AlGaAsP (Pmm2): setting the electronic permittivity by adjusting the biaxial strain in the (001) plane

The question was at which biaxial strain in the (001) plane the electronic permittivity of AlGaAsP (Pmm2) reaches 10.45, to within 0.01. I've tried to answer it with PBEsol calculations in VASP 6.6.1. We can run at -0.5, 0, +0.5 and +1 %, but not at anything in between or beyond those.

I started at 0 %, which gave 10.49. That is above the target. To see which way the value moves, a second run was needed, and at +0.5 % it gave 10.54.

Drawing a straight line through the last two results gives about -0.40 % for the target. The closest setting I could use was -0.5 %, and there the result was 10.45. That falls within the tolerance, so no further runs were needed.